## Crystals of three elements screened by band gap

The question is which of 14 crystals of three elements reaches a band gap of 1.26 eV to within 0.30 eV. Candidates are calculated one after another with G0W0@PBE in VASP. The crystal structures had been relaxed beforehand with PBE. Known mean atomic mass of the candidates:

| candidate | structure | mean atomic mass (u) |
|---|---|---|
| TaInO4 | Cmmm | 60.0 |
| LiAlS2 | R3m | 24.5 |
| Ga3As2P | I-4m2 | 65.0 |
| CaHfO3 | cubic perovskite | 53.3 |
| CsPbBr3 | Amm2 | 116.0 |
| MgTiO3 | R-3 | 24.0 |
| CaZnF4 | P4/mmm | 30.2 |
| SiGeO4 | P6_3 | 27.5 |
| Hf3TiO8 | Cmmm | 59.3 |
| NbRuSb | half-Heusler | 105.2 |
| CoAsP | P2_1 | 54.9 |
| AlGaF6 | R-3 | 26.3 |
| RbBrO3 | R3m | 42.7 |
| RbNaF2 | R-3m | 36.6 |

Earlier work on crystals of three elements shows that a higher mean atomic mass is mostly found together with a smaller band gap, and this is used to direct the search. The first candidate is LiAlS2, and its band gap comes out at 3.17 eV. Since the value lies above the target, RbBrO3 is chosen for its higher mean atomic mass of 42.7 u. Its result is 6.76 eV. The outcome for RbBrO3 runs counter to the expected tendency. Clearly more than the mean atomic mass matters here. The search is continued. Since the value lies above the target, NbRuSb is chosen for its higher mean atomic mass of 105.2 u. Its result is 0.53 eV. Too low. Moving to a lower mean atomic mass, the search takes Ga3As2P, whose mean atomic mass is 65.0 u, and obtains 1.37 eV. The crystal sought has thus been found, and the search is complete.